**Tuning the mean nearest-neighbour distance of Ru4Si3Ge (R3) by strain along [1-100] under uniaxial stress**

We want the strain along [1-100] under uniaxial stress that brings the mean nearest-neighbour distance of Ru4Si3Ge (R3) to 2.377 Å, give or take 0.001 Å. Calculations with HSE06, run in the unnamed code, are used to find it. The set-up allows -2.4, -1.2, 0, +1.2 and +2.4 % only, so any answer has to come from one of these.

We begin at 0 %, which gives 2.380 Å. -1.2 % was chosen next because stretching a crystal usually moves its atoms apart and the last value was too high. It comes out at 2.377 Å. That is near enough to 2.377 Å. Search finished after two runs.